At which shear strain between [001] and [010] does the mean nearest-neighbour distance of ZrPtSi (Pnma) come to 2.5595 Å, within 0.0020 Å? We determine this with PBE in the unnamed plane-wave code. Only the settings 0, +1.8, +3.6 and +5.4 % are open to calculation.

A first calculation at +1.8 % gives 2.5740 Å.

Since the result is too high and one run does not fix the direction, a second run follows at +3.6 %. It gives 2.5605 Å. With this value inside the tolerance, no further run is needed.